Tuning the mean nearest-neighbour distance of TiFe (CsCl type) by biaxial strain in the (001) plane

The aim is to find the biaxial strain in the (001) plane that brings the mean nearest-neighbour distance of TiFe (CsCl type) to 2.539 Å, within 0.002 Å. Each run is a PBEsol calculation in VASP. For reference, the available settings are 0, +1.2, +2.4 and +3.6 %, and no others.

The first run, at 0 %, gives 2.523 Å.

It is known that stretching a crystal usually moves its atoms apart. With the current value too low, the next setting to try is +1.2 %, which yields 2.538 Å. This falls within the tolerance, so the search is complete.